We ask at which biaxial strain in the (100) plane the band gap of Ga3InP4 (Cm) reaches 0.74 eV, within 0.03 eV, and answer with LDA calculations in GPAW. All structures here are relaxed beforehand with PBEsol. Runs are available at 0, +1.2, +2.4 and +3.6 % and at no other setting, so the answer must be one of these.

At 0 %, our first run yields 1.07 eV. Our first choice is the setting at one end of the range, and the result is too high. Only one side is left to search. We continue with +1.2 %, which gives 0.95 eV. A linear estimate from the last two runs points to about +3.3 %. We run at +3.6 %, the closest setting we have, and get 0.57 eV. We fit a straight line to the last two runs and read off about +2.5 %. The run at +2.4 %, nearest to that, gives 0.75 eV. This is within the tolerance, so the search stops here.

The following table gathers each of these runs in the sequence we performed them.

\begin{tabular}{lr}
\hline
strain (\%) & band gap (eV) \\
\hline
0 & 1.07 \\
1.2 & 0.95 \\
3.6 & 0.57 \\
2.4 & 0.75 \\
\hline
\end{tabular}